Target: band gap of 0.463 eV, within 0.040 eV, among 11 crystals with the half-Heusler structure. Method LDA, program Elk, one candidate per run. Relaxation of the structures had been done with PBE in advance. Already available for all candidates is the mean atomic mass:

```
candidate  mean atomic mass (u)
TiPtSn                      121
ScPdSb                       91
ScPtSb                      121
TaFeSb                      120
MgAuN                        78
HfPtSn                      164
ScNiSb                       75
ZrPtGe                      120
VFeSb                        76
MgCuN                        34
NbFeSb                       90
```

The selection was guided by earlier results for crystals with the half-Heusler structure, according to which those with a higher mean atomic mass mostly have a larger band gap.

Starting with TiPtSn, a band gap of 0.753 eV is obtained. The value exceeds the target. A lower mean atomic mass is chosen, that of NbFeSb (90 u), giving 0.502 eV. This crystal is the one sought, and the search ends here.